# Control of the in-plane stress of Pt2SiGe (Pmn2_1) by biaxial strain in the (010) plane

The target is an in-plane stress of 1.48 GPa ± 0.30 GPa for Pt2SiGe (Pmn2_1). The required biaxial strain in the (010) plane is found from PET-MAD-S 1.6 runs in UPET 0.3.1. The accessible settings are restricted to -1.5, -0.75, +0.75 and +1.5 %.

We begin at -1.5 % and obtain -3.06 GPa. The value is too low. Since more stretching needs more tensile stress, the next setting is +0.75 %, which gives 1.40 GPa. This is within tolerance of the target, and no further runs are needed.